Which of 12 crystals that contain magnesium has a Fermi velocity of 6.8 ×10⁵ m/s, within 0.3 ×10⁵ m/s? The Fermi velocity is calculated for one candidate at a time, with rSCAN in GPAW 26.7.0. Earlier calculations give the volume per atom for each candidate, as shown below.

```
candidate,volume per atom (Å³)
Mg2AgGe (F-43m),19.1
LaMg (CsCl type),31.6
Mg2CuGe (F-43m),17.1
LaMg3 (Fm-3m),26.4
SrMg3 (Fm-3m),28.5
YMg (CsCl type),27.7
YMg3 (Fm-3m),24.4
MgAg (CsCl type),18.1
Mg2AuGe (F-43m),18.7
CaMg3 (Fm-3m),26.1
Mg2Pt (antifluorite),20.2
MgAl (Fd-3m),19.0
```

Among crystals that contain magnesium, a larger volume per atom has mostly been found together with a lower Fermi velocity in earlier results. The search makes use of this.

For Mg2AgGe, taken first, the result is 8.7 ×10⁵ m/s. Since the value lies above the target, Mg2Pt follows, with its larger volume per atom of 20.2 Å³. It yields 10.2 ×10⁵ m/s. This departs from the rule of thumb: Mg2Pt lies further from the target. The volume per atom is thus not the only factor, and the search proceeds. Since the value lies above the target, CaMg3 follows, with its larger volume per atom of 26.1 Å³. It yields 6.8 ×10⁵ m/s. With this value the target of 6.8 ×10⁵ m/s is met within the tolerance, and this crystal is taken as the one sought.